Using the unnamed code with PBEsol, we search for the biaxial strain in the plane normal to [001] at which the shortest interatomic distance of ZnSiP2 (chalcopyrite) equals 2.271 Å to within 0.001 Å. We are restricted here to a fixed set of settings, namely 0, +0.75, +2.25 and +3 %.

At 0 %, the first calculation yields 2.255 Å. We know that stretching a crystal usually moves its atoms apart. With the current value too low, this points to +0.75 % as the next setting, and the run there gives 2.259 Å. A linear estimate from the last two runs points to about +3.00 %. The nearest setting we can use is +3 %, and it gives 2.271 Å. The result is within the tolerance of the target value, so no further runs are needed. In total the search took three runs.